## Finding the share of Ti replaced by V that gives TiSi (Pnma) a desired distance to the site's neighbours

We ask at which share of Ti replaced by V the distance to the site's neighbours of TiSi (Pnma) reaches 2.6296 Å, within 0.0030 Å, and answer this with SevenNet-0 calculations in SevenNet. Runs are available at 0, 6.25, 12.5 and 25 % and at no other settings.

Beginning at 25 %, we find 2.5604 Å.

Because the first run was already at a limit of the range and came out too low, the remaining choices all fall on one side. 6.25 % was next in line and produced 2.5912 Å.

We are closer now but not there yet, so we went on to 0 % and found 2.6300 Å.

This meets the target of 2.6296 Å within the tolerance, which concludes the search.